### Target minimum direct gap for Al2O3 (R-3c): search over the strain along [0001] under uniaxial stress

Sought is the strain along [0001] under uniaxial stress at which Al2O3 (R-3c) has a minimum direct gap of 5.29 eV (within 0.02 eV). Calculations with WC in FLEUR MaX-R8.1 are used for this. All structures had been relaxed beforehand, with PBE. Runs may be carried out at 0, +1.5, +3 and +4.5 %, and at no other settings.

A starting run at 0 % yields 5.78 eV.

Too high a value was returned by the first run, made at an extreme setting. This left settings on a single side, of which +3 % was taken next. It gave 5.48 eV.

From a straight line through the last two results, the target is expected near +4.9 %. The run is made at +4.5 % and gives 5.29 eV.

With this, the target of 5.29 eV is met within the tolerance, and the search is ended.